**Target lattice parameter c for FeRu (Cmmm): search over pressure**

This search targets a lattice parameter c of 4.1928 Å, within 0.0040 Å, for FeRu (Cmmm), varying the pressure. All runs use PET-OMat-S in UPET 0.3.1. Calculations are available only at the following settings: 0, 4, 8, 12 and 16 GPa.

A first calculation at 0 GPa gives 4.2385 Å.

It is known that pressure usually shortens the lattice parameters. As the value was too high, the search moved to 8 GPa, and the result was 4.1924 Å.

The deviation from the target is within the tolerance. The search therefore ends.

By interpolation between the runs, the value 4.1928 Å corresponds to about 7.93 GPa.